For Ge3SnSe2S2 (Pm), we look for the biaxial strain in the (001) plane at which the volume per atom equals 23.671 Å³ to within 0.080 Å³. Each run uses rev-vdW-DF2 in VASP. Calculations can be done at -1.5, 0, +1.5 and +3 % only, which sets the resolution of the answer.

The search begins at 0 %, which gives 23.166 Å³. So far the result is too low. It is known that stretching a crystal usually gives it more volume. This points to +3 % as the next setting, which yields 24.192 Å³.

A linear estimate from the last two runs puts the target near +1.5 %. We run at +1.5 %, the closest available setting, and obtain 23.686 Å³. With this, the target is met and the search is complete.